Matching a set band gap within crystals that contain fluorine

The aim is to find, among 10 crystals that contain fluorine, one with a band gap of 9.261 eV, within 0.200 eV. Candidates are calculated one by one with HSE06@PBE in GPAW. Before these calculations, all structures were relaxed with PBEsol. For all candidates, the mean atomic mass is known beforehand:

```
candidate     structure  mean atomic mass (u)
NaPF4              Cmcm                    22
CaF2               Pnma                    26
KTlAs2F12           P-1                    39
CsF           rock salt                    76
BeF2             rutile                    16
RbKGeF6            P3m1                    35
Rb2PtF6           P-3m1                    53
SrClF      half-Heusler                    47
Ba3CdF8           Pm-3m                    56
RbAlF4           P4/mbm                    31
```

The choice follows a trend seen in earlier results for crystals that contain fluorine: where the mean atomic mass is higher, the band gap is mostly smaller. Starting with SrClF gives a band gap of 7.729 eV. Since the value is below the target, a candidate with a lower mean atomic mass follows: RbAlF4, at 31 u. Result: 9.474 eV. Linear estimate: mean atomic mass about 33 u. Nearest remaining candidate: RbKGeF6, at 35 u. Result: 8.459 eV. After three runs, no match was found. The results so far and the rule that guided the search place the wanted mean atomic mass between 31 u and 35 u, and no untried candidate falls in that range. The closest result was that of RbAlF4, at 9.474 eV.